The minimum direct gap of RbPbCl3 (cubic perovskite) should come to 2.310 eV, within 0.020 eV. The question is which pressure achieves this, and r2SCAN calculations in GPAW settle it. The calculations could be run only at 0, 0.5, 1 and 2 GPa.

We start at 0 GPa. The result is 2.385 eV.

Starting at one end of the range gave a value above the target. The search can now only go in one direction. It continues with 0.5 GPa. The result there is 2.296 eV. That counts as a match for 2.310 eV. The search stops after two runs.